A target mean nearest-neighbour distance of 2.4152 Å, with a tolerance of 0.0040 Å, is set for HgO (rock salt). The required pressure is located by calculations with r2SCAN in VASP 6.6.1. Runs are possible only at the following settings: 0, 4, 8, 12 and 16 GPa.

A value of 2.4375 Å results from the initial run at 0 GPa. The value obtained so far is too high. Since pressure usually brings the atoms closer together, 8 GPa was run next, and 2.3957 Å was obtained. A linear estimate from the last two runs places the target at about 4.3 GPa. The run is made at 4 GPa, the nearest available setting, and gives 2.4153 Å. The result is close enough to 2.4152 Å, so the search is ended. In total, three runs were made.